Finding the share of Sb replaced by As that gives BaMg2Sb2 (P-3m1) a wanted entropy at 298 K

We want the entropy at 298 K of BaMg2Sb2 (P-3m1) to be 37.02 J/(K·mol of atoms), within 0.20 J/(K·mol of atoms), and vary the share of Sb replaced by As to get there. The calculations use PBEsol in VASP. Only the following settings can be run: 0, 25, 50, 75 and 100 %.

We start at 0 % and obtain 39.17 J/(K·mol of atoms). Next run: 25 %, which gives 38.14 J/(K·mol of atoms). It was chosen because the first run used a setting at one end of the range and gave too high a value, so all remaining candidates lie on one side. The linear estimate from the last two runs is about 52 %. The nearest setting that can be used is 50 %. It gives 36.94 J/(K·mol of atoms). Since this lies within the tolerance, the setting is accepted and the search ends.